Search among crystals of two elements for a crystal with the wanted maximum zone-centre phonon frequency without LO shift

Runs with rev-vdW-DF2 in CP2K are made on 10 crystals of two elements, one candidate at a time, to find one with a maximum zone-centre phonon frequency without LO shift of 505.5 cm⁻¹ to within 20.0 cm⁻¹.

For guidance, the known mean atomic mass of each candidate:

```
candidate    structure  mean atomic mass (u)
InN           wurtzite                 64.41
NiCu2           I4/mmm                 61.93
HfI4              P2/c                137.22
TaS2          P6_3/mmc                 81.69
BAs        zinc blende                 42.87
HfN          rock salt                 96.25
MoSi2           I4/mmm                 50.71
NbC          rock salt                 52.46
YSn3        Cu3Au type                111.26
CuBr       zinc blende                 71.72
```

For crystals of two elements, earlier data show a lower maximum zone-centre phonon frequency without LO shift mostly accompanying a higher mean atomic mass. That trend informs which candidate comes next.

1. The first candidate is BAs, and its maximum zone-centre phonon frequency without LO shift comes out as 677.8 cm⁻¹.
2. Above target, hence a candidate with a higher mean atomic mass: CuBr, with 71.72 u, giving 126.3 cm⁻¹.
3. On a straight line through the last two results, the target would lie at a mean atomic mass of roughly 51.88 u. Among the remaining candidates NbC comes closest, with 52.46 u. It gives 518.4 cm⁻¹.

This is the crystal we were looking for, so the search stops here.